At which biaxial strain in the (10-10) plane does the minimum direct gap of Mg2Ge2N3Cl3 (R3) come to 1.51 eV, within 0.02 eV? This is determined below with LDA in CP2K. The geometries used here had been obtained beforehand by relaxation with PBEsol. The settings considered here are restricted to 0, +1.2, +2.4 and +3.6 %.

The first run, at +2.4 %, yields 1.54 eV. Since the value is too high and the direction of change is not yet known, a second calculation is carried out at +1.2 %, yielding 1.63 eV. As the last step led away from the target, the setting is moved the other way, to +3.6 %, resulting in 1.46 eV. Between the neighbouring settings +2.4 % and +3.6 %, the computed values pass the target of 1.51 eV, but neither is within the tolerance. The smallest deviation is found for +2.4 %, at 1.54 eV. Interpolating linearly between the two gives an estimate of about +2.9 % for the target.